The task is to find the strain along [0001] under uniaxial stress at which Si11Ge3 (R3m) has a volume per atom of 20.77 Å³, to within 0.01 Å³. Calculations with revTPSS, run in VASP 6.6.1, are used for this. Calculations are available only at the following settings: -1, -0.5, 0, +0.5 and +1 %.

A first calculation at 0 % gives 20.70 Å³.

So far the value is too low. It is known that stretching a crystal usually gives it more volume. The search therefore moves to +0.5 %, with the result 20.77 Å³.

This is within the tolerance, so the search ends.